Which of 12 crystals of space group R3 has a band gap of 1.89 eV, within 0.10 eV? The band gap is calculated with PBE+D3(BJ) in SIESTA, one candidate at a time. The table below lists the mean nearest-neighbour distance of every candidate, taken from earlier calculations.

| candidate | mean nearest-neighbour distance (Å) |
|---|---|
| MgZnSiGeO6 | 1.862 |
| Ga3InO6 | 1.978 |
| Sn3Se5S | 2.698 |
| AlGa2As3 | 2.468 |
| Si3Ge3N8 | 1.775 |
| AlIn3O6 | 2.013 |
| AlGa2N3 | 1.923 |
| BiSbI6 | 3.063 |
| GaIn3O6 | 2.071 |
| Al2GaInO6 | 1.934 |
| Mg2SiGeO6 | 1.866 |
| MgZnGe2O6 | 1.926 |

For crystals of space group R3, the mean nearest-neighbour distance and the band gap mostly move in opposite directions in earlier results, with a larger mean nearest-neighbour distance going with a smaller band gap. The choice below follows this. First, Al2GaInO6 is calculated, giving 2.99 eV. The result is too high, so the search moves to a larger mean nearest-neighbour distance. For AlGa2As3, with 2.468 Å, the value is 0.69 eV. Drawing a straight line through the last two results gives a mean nearest-neighbour distance of about 2.189 Å. The closest remaining candidate is GaIn3O6, at 2.071 Å, which gives 1.11 eV. That is too low, so the next candidate should have a smaller mean nearest-neighbour distance: Ga3InO6, with 1.978 Å. It gives 1.77 eV. The search ends here with no crystal found. The results and the guiding rule indicate that reaching the target of 1.89 eV would need a mean nearest-neighbour distance between 1.934 Å and 1.978 Å. None of the remaining candidates has a mean nearest-neighbour distance in that interval. Closest was Ga3InO6, at 1.77 eV.